## Protocol: finding a chosen band gap within a set of crystals of four elements

Target: a band gap of 1.368 eV, within 0.090 eV, among 13 crystals of four elements. Method: PBE in the unnamed code, one candidate per run. The following values of mean nearest-neighbour distance come from earlier calculations on the candidates.

| candidate | mean nearest-neighbour distance (Å) |
|---|---|
| ScAl3In2N6 (P3m1) | 1.9874 |
| Al3GaAsP3 (Cm) | 2.3923 |
| Si6Ge2SnC3 (Cm) | 2.0665 |
| Zn4CdSe2S3 (Cm) | 2.4012 |
| Al4SbAs2P (R3m) | 2.4725 |
| Ca3BAsO3 (P6_3/mmc) | 1.9794 |
| CoAgPdPt (Pmmm) | 2.7268 |
| ZnPbTeSe (P3m1) | 2.7165 |
| HfTiSi2O8 (Immm) | 1.8525 |
| ErTlTeSe (R3m) | 3.0675 |
| Ti3Co3Si2Ge (P-6) | 2.4209 |
| Ba2ZrPbO6 (P4/mmm) | 2.2963 |
| MgZnSi2N4 (P2_1) | 1.8318 |

For crystals of four elements, earlier results suggest that the mean nearest-neighbour distance and the band gap mostly move in opposite directions. Candidates with a larger mean nearest-neighbour distance are therefore expected to have a smaller band gap.

1. Starting with Al3GaAsP3, the calculated band gap is 1.548 eV.
2. The result lies above the target, which points to a larger mean nearest-neighbour distance. The next candidate is Al4SbAs2P, with 2.4725 Å, and it gives 0.552 eV.
3. A linear estimate from the last two results places the target near a mean nearest-neighbour distance of 2.4068 Å. The closest remaining candidate is Zn4CdSe2S3, with 2.4012 Å, which yields 1.318 eV.

This crystal is the one that was looked for, so the search ends here.